Among 11 crystals that contain cobalt, a crystal with a longitudinal speed of sound of 5.01 km/s, within 0.06 km/s, was sought. Candidates were calculated one after another using PET-OMat-S in UPET. Earlier calculations had already given volume per atom for every candidate. These values are listed below.

| candidate | volume per atom (Å³) |
|---|---|
| FeCo6Pt (Cmcm) | 11.655 |
| CoNi2W2Si4 (P3m1) | 14.168 |
| Co2IN (P3m1) | 15.232 |
| CoNi6Pt (Fm-3m) | 11.511 |
| MnCo3Ni (R3m) | 10.844 |
| Co10NiPd (P3m1) | 11.270 |
| Co3AuSn4 (P2/m) | 18.613 |
| Ga2Co (P4/mmm) | 14.646 |
| Co3Cu (P-3m1) | 11.055 |
| Mn2Co5Pt3 (P3m1) | 12.595 |
| CoNiPdPt (P4mm) | 13.299 |

The choice was guided by earlier results for crystals that contain cobalt: in most of them, a larger volume per atom came with a lower longitudinal speed of sound. The search began with Co3AuSn4, whose longitudinal speed of sound came out as 4.04 km/s. To bring the value up toward the target, Co2IN was taken next for its smaller volume per atom of 15.232 Å³. The result was 3.74 km/s. Contrary to the rule of thumb, Co2IN moved the result away from the target. This showed that volume per atom alone did not decide the outcome, and the search went on. Being too low, the value called for a crystal with a smaller volume per atom. MnCo3Ni, at 10.844 Å³, was chosen and gave 5.50 km/s. The last two results, joined by a straight line, suggested a volume per atom of about 12.066 Å³. The next run was therefore for FeCo6Pt, at 11.655 Å³, and gave 5.05 km/s. This crystal was accepted as the one sought, which ended the search.